The target is a band gap of 8.15 eV, within 0.30 eV, among 10 crystals of space group Pnnm. Each candidate's band gap is calculated in turn with PBE0@PBE in GPAW. The structures used here were relaxed beforehand with PBEsol.

For every candidate, the mean atomic mass is known in advance:

| candidate | mean atomic mass (u) |
|---|---|
| Ca3In2As4 | 72.2 |
| InS | 73.4 |
| CaCl2 | 37.0 |
| RuAs2 | 83.6 |
| OsAs2 | 113.4 |
| RuTe2 | 118.8 |
| Mg3B2O6 | 17.3 |
| CaI2 | 98.0 |
| RuS2 | 55.1 |
| RuSe2 | 86.3 |

Among crystals of space group Pnnm, a higher mean atomic mass has mostly gone with a smaller band gap in earlier results. That guided the choice here.

First candidate: Ca3In2As4, giving 1.44 eV. Below the target. Mg3B2O6 has a lower mean atomic mass, 17.3 u, and gives 8.05 eV. This crystal is the one being sought, so the search ends after two runs.